Our aim is a crystal with a density of states near the Fermi level of 0.316 states/eV per atom, within 0.030 states/eV per atom, among 12 crystals that contain molybdenum. We calculate candidates one after the other with r2SCAN in the unnamed code. These calculations start from structures that we relax beforehand with PBEsol.

The table below lists the mean atomic mass of each candidate, which is already known.

```
candidate   structure  mean atomic mass (u)
Zr3MoN4          Cmmm                    53
HfMo2Si2N5        R3m                    50
Fe2Mo2N        P4/mmm                    64
CoRu6Mo3         P3m1                    95
AlMo2Si2N5        R3m                    35
AgMo             R-3m                   102
Sr2MoO4        I4/mmm                    48
Ti2WMoSi4        Pmm2                    61
NbMoN2          P-3m1                    54
Co2NiMo2       I4/mmm                    74
W2MoSi5Ge          Cm                    75
WMo2             Cmcm                   125
```

The choice follows a trend from earlier results for crystals that contain molybdenum: where the mean atomic mass is higher, the density of states near the Fermi level is mostly higher.

The search begins with CoRu6Mo3. Its density of states near the Fermi level is 0.893 states/eV per atom. We are above the target and move to a lower mean atomic mass: Sr2MoO4, at 48 u, yields 0.330 states/eV per atom. Sr2MoO4 meets the target with 0.330 states/eV per atom, after two runs.